**Tuning the formation energy of In3Se2S (single layer) through the share of In replaced by Al**

We ask at which share of In replaced by Al the formation energy of In3Se2S (single layer) reaches -0.5962 eV/atom within 0.0100 eV/atom, and answer this with PBE calculations in VASP. We compute this quantity only at 0, 33.3, 50, 83.3 and 100 %.

At 50 %, the calculation yields -0.6479 eV/atom. A second run at 100 % gives -0.7667 eV/atom. It is needed because the first value is too low and one run does not show which way to move.

A straight line through the last two runs reaches the target at about 28 %. The nearest available setting, 33.3 %, gives -0.6027 eV/atom. The result meets the tolerance, and no further runs are needed.